# Which strain along [1-100] under uniaxial stress gives the wanted volume per atom for NbMoSe3S (P3m1)

I looked for the strain along [1-100] under uniaxial stress at which NbMoSe3S (P3m1) has a volume per atom of 19.705 Å³, within 0.020 Å³. The runs used PBE+D3(BJ) in GPAW. Keep in mind that the settings are limited to -1, 0, +1 and +2 %.

At -1 %, the result was 19.584 Å³. The value so far is too low. We know that stretching a crystal usually gives it more volume. So I tried +1 % next. It gives 19.818 Å³.

From the last two runs, a linear estimate gives roughly 0.0 %. So I ran 0 %, the nearest setting. That gave 19.700 Å³. This lies within the tolerance of the target. The search took three runs.